# Finding the biaxial strain in the (110) plane at which Ti (fcc) reaches a target volume per atom

The volume per atom of Ti (fcc) should come to 17.4 Å³, within 0.1 Å³. Calculations in SIESTA with optB88-vdW show at which biaxial strain in the (110) plane this happens. Runs are possible only at -3, -1.5, 0, +1.5 and +3 %.

At −1.5 %, the first result is 16.9 Å³. The current result is too low. It is known that stretching a crystal usually gives it more volume. This points to 0 %, which gives 17.1 Å³. The change points the right way but falls short. We continue to +3 % and get 17.7 Å³. A straight line through the last two runs reaches the target near +1.5 %. The nearest available setting is +1.5 %, which gives 17.4 Å³. The value falls within the tolerance. No further run is needed.